# Search among crystals that contain zinc for a given maximum zone-centre phonon frequency without LO shift

Among 11 crystals that contain zinc, a crystal with a maximum zone-centre phonon frequency without LO shift of 553 cm⁻¹, within 20 cm⁻¹, was sought. Candidates were calculated one after another with LDA in VASP 6.6.1. The mean atomic mass was already known for every candidate, as listed below.

| candidate | mean atomic mass (u) |
|---|---|
| ZnCdHgS3 (Imm2) | 79.1 |
| MgZn2O3 (P3m1) | 33.8 |
| ZnAg3 (Cmmm) | 97.2 |
| MgZn2Te3 (Imm2) | 89.6 |
| Mg4ZnO5 (Immm) | 24.3 |
| MnZn2Ni (P4/mmm) | 61.1 |
| NaZn2Al2 (I4/mmm) | 41.5 |
| Zn3Te2Se (P3m1) | 88.4 |
| MgZnO2 (P-4m2) | 30.4 |
| ZnSnO3 (C2/m) | 46.4 |
| HgZnTe2 (R3m) | 130.3 |

The choice of candidates followed earlier results for crystals that contain zinc, in which a higher mean atomic mass mostly came with a lower maximum zone-centre phonon frequency without LO shift.

First, Mg4ZnO5 was calculated, giving 628 cm⁻¹. The result exceeded the target, and NaZn2Al2, whose mean atomic mass was 41.5 u, was chosen for its higher mean atomic mass. It gave 373 cm⁻¹. Following a straight line through the two latest results, the target lay at a mean atomic mass of about 29.4 u. MgZnO2, at 30.4 u, was the nearest of those left and gave 560 cm⁻¹. After three runs, MgZnO2 was found to meet the target of 553 cm⁻¹, with 560 cm⁻¹.